Here we look for a crystal with an effective hole mass of 0.58 mₑ, within 0.08 mₑ, among 15 sheets that contain zirconium. One candidate at a time is calculated with r2SCAN+D3(BJ) using VASP 6.6.1. Here is the minimum direct gap of every candidate, taken from earlier calculations:

| candidate | form | minimum direct gap (eV) |
|---|---|---|
| ZrSn3Se8 | single layer | 0.5 |
| ZrIN | 2 layers | 1.7 |
| ZrHf2Se2S4 | single layer | 1.3 |
| ZrBrN | 3 layers | 2.2 |
| ZrS2 | single layer | 2.0 |
| ZrHfTiS6 | single layer | 1.4 |
| ZrHfS4 | single layer | 1.5 |
| ZrHf2Te2S4 | 2 layers | 1.2 |
| ZrHf3Se3S5 | 2 layers | 1.1 |
| ZrMo2O8 | 2 layers | 3.7 |
| ZrHfSn2S8 | 2 layers | 1.8 |
| Zr2Se3S | 2 layers | 0.9 |
| ZrNCl | single layer | 2.5 |
| ZrSn2S6 | single layer | 1.8 |
| ZrHfSe2S2 | single layer | 1.1 |

Here a trend helps: among sheets that contain zirconium, a larger minimum direct gap mostly goes with a larger effective hole mass, according to earlier results. This guides which candidate to try next. We begin with ZrHfSn2S8. Its calculated effective hole mass is 0.43 mₑ. Because the result is too low, we choose ZrS2, whose minimum direct gap of 2.0 eV is larger. Its result is 0.28 mₑ. Contrary to expectation, ZrS2 moved the result away from the target. The minimum direct gap alone does not decide the outcome, and the search goes on. Because the result is too low, we choose ZrBrN, whose minimum direct gap of 2.2 eV is larger. Its result is 0.53 mₑ. Here we have found the crystal we wanted, after three runs.